## Screening of films that contain gallium for a prescribed ionisation energy

This search determines which of 10 films that contain gallium reaches an ionisation energy of 4.96 eV within 0.03 eV. The ionisation energy is obtained with r2SCAN in VASP, for one candidate per run. The crystal structures were relaxed beforehand with PBEsol.

For each candidate, the band gap from earlier calculations is as follows.

\begin{tabular}{lrrr}
\hline
candidate & crystal structure & film & band gap (eV) \\
\hline
Ga3AsP2(11-20) & P3m1 & 3.9 Å & 1.996 \\
Al2GaInSb4(010) & Cm & 6.6 Å & 0.177 \\
AlGa4As5(100) & I-4 & 9.0 Å & 1.007 \\
GaN(001) & rock salt & 10.6 Å & 0.348 \\
Al2GaAs3(100) & I-4m2 & 6.0 Å & 0.502 \\
GaInSbAs(11-20) & P3m1 & 4.3 Å & 1.642 \\
Al3GaS6(010) & Cm & 3.6 Å & 2.069 \\
AlGaInSb3(010) & Cm & 6.6 Å & 0.231 \\
Al4GaSb5(100) & Imm2 & 4.4 Å & 1.573 \\
Al4GaAs5(100) & I-4 & 18.0 Å & 0.840 \\
\hline
\end{tabular}

Selection rule, valid for films that contain gallium: a larger band gap mostly indicates a higher ionisation energy, according to earlier results. For Al2GaAs3(100), the first crystal calculated, the ionisation energy comes out as 5.49 eV. Since the value exceeds the target, the search moves to a smaller band gap. Al2GaInSb4(010), at 0.177 eV, gives 4.94 eV. The search is complete: the crystal sought has been identified after two runs.